Calculations with SevenNet-l3i5+D3(BJ) in SevenNet 0.13.0 are used to identify which of 11 films with (10-10) faces has a surface energy of 1.07 J/m², within 0.10 J/m². The candidates are treated one at a time. Values of the mean nearest-neighbour distance, known from earlier calculations, are tabulated below for all candidates.

```
candidate	crystal structure	film	mean nearest-neighbour distance (Å)
Si5PbC6(10-10)	P31m	9.6 Å	1.862
GaInS3(10-10)	R32	3.7 Å	2.375
AlN(10-10)	wurtzite	10.8 Å	1.844
ZnO(10-10)	wurtzite	5.7 Å	1.900
AlP(10-10)	wurtzite	10.0 Å	2.325
ZnTe(10-10)	P6_3mc	12.4 Å	2.582
Na2MgPb(10-10)	P6_3/mmc	13.4 Å	3.069
CdS(10-10)	wurtzite	10.9 Å	2.493
Al5GaN6(10-10)	P31m	4.7 Å	1.838
CsCdBr3(10-10)	P6_3/mmc	6.6 Å	2.968
InSb(10-10)	wurtzite	3.9 Å	2.851
```

Among films with (10-10) faces, a larger mean nearest-neighbour distance has mostly gone with a lower surface energy in earlier results, and the search makes use of this.

A first calculation for ZnTe(10-10) yields 0.65 J/m².

The result lies below the target. Moving to a smaller mean nearest-neighbour distance, the next candidate is GaInS3(10-10), at 2.375 Å, and it gives 0.23 J/m².

The result for GaInS3(10-10) does not follow the rule of thumb, as it moved away from the target. The mean nearest-neighbour distance is therefore not all that matters, and the search is continued. With the value too low, ZnO(10-10) is chosen next for its smaller mean nearest-neighbour distance of 1.900 Å. Its result is 1.08 J/m².

Having reached the target after three runs, the search ends with this crystal.